## Finding the biaxial strain in the (001) plane that gives CoPb2TeO6 (Fm-3m) the wanted density of states near the Fermi level

The question here is what biaxial strain in the (001) plane brings the density of states near the Fermi level of CoPb2TeO6 (Fm-3m) to 0.673 states/eV per atom, to within 0.007 states/eV per atom. Calculations with PBE in GPAW 26.7.0 answer it. The settings we could run are 0, +1, +2 and +3 %. Nothing in between was computed.

Starting point +3 %, result 0.537 states/eV per atom.

First run: an extreme setting, and the value is too low. There is nothing further out in that direction, so the search moves the other way. +2 % gives 0.556 states/eV per atom.

The last step went the right way but not far enough, so next is +1 %, further on. It gives 0.603 states/eV per atom.

A straight line through the last two runs reaches the target at about −0.5 %. The nearest available setting is 0 %, which gives 0.672 states/eV per atom.

Good enough. The search ends here, after four runs in total.